For AuPt (R-3m), we search for the biaxial strain in the (0001) plane that brings the volume per atom to 16.163 Å³, within 0.020 Å³. Each run uses PBEsol in the unnamed code. The available runs use -1.6, -0.8, 0, +0.8 and +1.6 %, and nothing lies in between.

The search begins at -0.8 %, which gives 15.845 Å³. At this point the value is too low. The next run uses 0 %, because stretching a crystal usually gives it more volume, and it gives 15.941 Å³.

A straight line through the last two runs reaches the target at about +1.85 %. The nearest available setting is +1.6 %, and it gives 16.151 Å³. The search ends here, since the result matches 16.163 Å³ within the tolerance.